Which of these 13 crystals of space group Imm2 reaches a Young's modulus of 243 GPa (within 10 GPa)? We check one candidate after another with PET-MAD-S 1.6 calculations in UPET. We start from the mean nearest-neighbour distance of the candidates, which earlier calculations have already provided.

| candidate | mean nearest-neighbour distance (Å) |
|---|---|
| Zn3Te2Se | 2.53 |
| GaB2P3 | 2.03 |
| HfTaNbC3 | 2.24 |
| AlGa2AsP2 | 2.38 |
| Zn2Hg3Te4Se | 2.66 |
| GaIn2N3 | 2.02 |
| SiGe3Sn2 | 2.49 |
| ZrSi4C5 | 1.91 |
| Al5Sb2As3 | 2.51 |
| GaIn4Sb3As2 | 2.64 |
| ZrHf4C4N | 2.29 |
| Hf3Ge3N8 | 1.96 |
| Zr3HfTiN5 | 2.23 |

Earlier results for crystals of space group Imm2 show that those with a larger mean nearest-neighbour distance mostly have a lower Young's modulus. We use that to pick the next candidate. The first candidate is GaIn2N3, and its Young's modulus comes out as 178 GPa. That is too low, so we pick a crystal with a smaller mean nearest-neighbour distance next: ZrSi4C5, whose mean nearest-neighbour distance is 1.91 Å. It gives 297 GPa. A straight line through the last two results puts the target at a mean nearest-neighbour distance of about 1.96 Å. Of the candidates left, Hf3Ge3N8 comes nearest (1.96 Å), and it gives 237 GPa. So this crystal matches within the tolerance, and the search stops here.